## Screening crystals that contain fluorine for a target density

In this section, 10 crystals that contain fluorine were searched for one with a density of 5.97 g/cm³ to within 0.20 g/cm³. The runs were made one after another with PBE in VASP. The values of the mean atomic mass, known in advance for each candidate, are collected below.

| candidate | structure | mean atomic mass (u) |
|---|---|---|
| Be2F | P-42_1m | 12 |
| KF | P1 | 29 |
| Y3F2 | R-3m | 61 |
| In3F | Cu3Au type | 91 |
| Lu3F2 | Pm-3m | 113 |
| Lu2SiF3 | I4/mmm | 73 |
| Li2F | rutile | 11 |
| KF | R3m | 29 |
| Ca2SnF6 | Fm-3m | 35 |
| WF3 | R-3m | 60 |

For crystals that contain fluorine, earlier work had found that the density tended to be higher when the mean atomic mass was higher. This served as a guide in choosing candidates.

A first calculation, for Be2F, gave a density of 1.78 g/cm³. The result fell short of the target, and a candidate with a higher mean atomic mass was chosen, Y3F2 at 61 u. This gave 4.89 g/cm³. By a linear estimate through the last two results, the target lay at a mean atomic mass of about 78 u. Of those not yet calculated, Lu2SiF3, at 73 u, came closest. It gave 5.69 g/cm³. Since the result was too low, the search moved to In3F, a crystal with a higher mean atomic mass of 91 u. Its value was 6.43 g/cm³. The search ended without a match. Taken together with the rule that had guided it, the results indicated that the desired crystal would have its mean atomic mass between 73 u and 91 u, yet none of the candidates still untried fell within that range. The nearest value obtained was that of Lu2SiF3, at 5.69 g/cm³.